Candidates come from a set of 13 films with (11-20) faces that contain phosphorus, and PBEsol calculations in VASP 6.6.1 give the electron affinity of each in turn until one reaches 4.83 eV, within 0.04 eV.

The table below collects the band gap of the candidates from earlier calculations.

| candidate | crystal structure | film | band gap (eV) |
|---|---|---|---|
| AlInAsP(11-20) | R3m | 12.2 Å | 1.0 |
| Al4GaAs2P3(11-20) | R3m | 3.9 Å | 1.9 |
| B5Sb2AsP2(11-20) | R3m | 6.9 Å | 0.3 |
| Al3In2P5(11-20) | R3m | 8.0 Å | 1.3 |
| BaSrPI(11-20) | R3m | 9.2 Å | 1.3 |
| GaInP2(11-20) | R3m | 8.0 Å | 1.3 |
| Al4GaP5(11-20) | R3m | 7.7 Å | 1.2 |
| B10Sb2P3N5(11-20) | – | 7 Å, Sb at the surface | 0.3 |
| AlGa2AsP2(11-20) | P3m1 | 9.8 Å | 0.8 |
| AlIn4P5(11-20) | R3m | 6.1 Å | 0.6 |
| ZnGaPS(11-20) | R3m | 7.6 Å | 1.9 |
| GaP(11-20) | wurtzite | 5.7 Å | 1.0 |
| GaInAsP(11-20) | R3m | 8.1 Å | 1.2 |

Earlier results for films with (11-20) faces that contain phosphorus show that those with a larger band gap mostly have a smaller electron affinity. This guides the choice of the next candidate.

1. For the first candidate, GaInP2(11-20), the calculation yields an electron affinity of 4.06 eV.
2. Since the value is too low, the next choice is AlIn4P5(11-20), with a smaller band gap of 0.6 eV. The calculation returns 4.76 eV.
3. To bring the result up toward the target, we choose a smaller band gap: B5Sb2AsP2(11-20) with 0.3 eV, giving 4.84 eV.

This meets the target of 4.83 eV, and the search stops after three runs.